### Matching a required formation energy within a set of crystals that contain magnesium

Here is a search problem. Which of these 14 crystals that contain magnesium has a formation energy of -1.4980 eV/atom to within 0.1000 eV/atom? We answer it with CP2K at the PBE+D3 level, one candidate after another. From earlier calculations we already know the mean nearest-neighbour distance of every candidate:

| candidate | mean nearest-neighbour distance (Å) |
|---|---|
| Ca3MgO4 (Pm-3m) | 2.3568 |
| MgZn3HgTe5 (R3m) | 2.6893 |
| MgZnSe2 (Cmmm) | 2.4878 |
| MgZnO2 (Cm) | 1.9948 |
| MgSnSb2 (Ima2) | 2.9875 |
| MgAl5 (P2/m) | 2.8297 |
| MgCdSe2 (I-42d) | 2.5998 |
| MgS (rock salt) | 2.5975 |
| MgZnF4 (Cmmm) | 2.0303 |
| MgZn2Se3 (Immm) | 2.6679 |
| Mg3Bi2S2Cl8 (C2/m) | 2.6153 |
| MgSnN2 (Ima2) | 2.0485 |
| MgZnSn2O4 (I4mm) | 2.0900 |
| Mg2CdP2 (P-4m2) | 2.6114 |

Among crystals that contain magnesium, a larger mean nearest-neighbour distance has mostly gone with a higher formation energy in earlier results, which tells us where to look.

We start with MgSnSb2, which gives -0.0752 eV/atom. Since the result exceeds the target, the next candidate has a smaller mean nearest-neighbour distance. This is MgS (2.5975 Å), which gives -1.5415 eV/atom. This crystal fits the target, and the search is done.